Target: a formation energy of -0.3817 eV/atom ± 0.0090 eV/atom for NiGe (Pnma), by adjusting the share of Ge replaced by Si. Calculations: PBE, GPAW. The calculations can be run at 0, 25, 50, 75 and 100 % and at no other settings.

At 100 %, the calculation gives -0.4994 eV/atom. Since the first run already sat at the end of the range and fell short of the target, only settings on one side are left. Next is 50 %: -0.3879 eV/atom. This matches the target of -0.3817 eV/atom within tolerance. The search stops after two runs.